Calculations with PBEsol in GPAW are used to determine the pressure at which CuSe (P6_3/mmc) attains a volume per atom of 19.5 Å³, to within 0.1 Å³. It should be kept in mind that the available settings are restricted to 0, 3, 6 and 9 GPa, and no calculation can be performed between or beyond them.

At 9 GPa, the starting point, the result is 17.8 Å³.

It is known that pressure lowers the volume per atom. With the current value too low, this fixes the side on which the search must continue, and the run with 6 GPa returned 18.3 Å³.

Taking the last two results as lying on a straight line gives an estimate of about −1.2 GPa for the target. The closest setting available is 0 GPa, where the calculation gives 19.6 Å³.

This lies within the tolerance, and the search ends here.